The question is which of 13 crystals that contain lead has an effective electron mass of 0.278 mₑ, within 0.030 mₑ. The effective electron mass was calculated for one candidate at a time, with rev-vdW-DF2 in VASP 6.6.1. From earlier calculations, the band gap is already available for all candidates:

| candidate | band gap (eV) |
|---|---|
| BaPbC2S2N2Cl2 (Pm) | 2.81 |
| SnPbO2 (P4mm) | 0.74 |
| Pb4Bi4Te5Se5 (Pm) | 0.51 |
| ZnPbSe2 (P3m1) | 0.53 |
| CdPbSeS (R3m) | 0.71 |
| MgPbO2 (P4/nmm) | 1.80 |
| Pb2SeS (P4/nmm) | 0.33 |
| SnPbCl2O2 (Pc) | 2.25 |
| ZnPbSe2 (Cm) | 0.56 |
| Pb3SeO6 (Cmcm) | 1.77 |
| ZnPbSe2 (R3m) | 0.68 |
| VPb3PO8 (R3m) | 3.09 |
| PbBr2 (R-3m) | 2.45 |

The choice of the next candidate is guided by earlier results for crystals that contain lead, in which a larger band gap mostly coincided with a larger effective electron mass.

The first candidate is ZnPbSe2 (R3m), with a calculated effective electron mass of 0.235 mₑ. The value is too low. Moving to a larger band gap, the next candidate was SnPbO2, with 0.74 eV, and it gave 0.287 mₑ. The result agrees with 0.278 mₑ, which identifies this crystal as the one sought.